The question here is which of 12 crystals of the Cu3Au type has a maximum zone-centre phonon frequency without LO shift of 289 cm⁻¹, within 8 cm⁻¹, where the maximum zone-centre phonon frequency without LO shift is calculated with SevenNet-0 in SevenNet 0.13.0 one candidate at a time.

Below is the volume per atom of every candidate as obtained in earlier calculations.

| candidate | volume per atom (Å³) |
|---|---|
| CrPt3 | 15.060 |
| FePt3 | 14.622 |
| TiCo3 | 11.669 |
| LuIn3 | 24.614 |
| FeNi3 | 11.040 |
| TaRu3 | 14.895 |
| Al3Mo | 15.349 |
| VAg3 | 17.242 |
| Cu3Pt | 12.856 |
| CaPb3 | 30.400 |
| Li3In | 18.611 |
| TaHg3 | 20.788 |

For crystals of the Cu3Au type, earlier results suggest that the volume per atom and the maximum zone-centre phonon frequency without LO shift mostly move in opposite directions, so those with a larger volume per atom tend to have a lower maximum zone-centre phonon frequency without LO shift. This guides the choice.

The search begins with Al3Mo, at 199 cm⁻¹.

Because the result is too low, we choose FeNi3 next, whose volume per atom of 11.040 Å³ is smaller. Its value is 293 cm⁻¹.

This is the crystal we were looking for, so the search ends here, after two runs.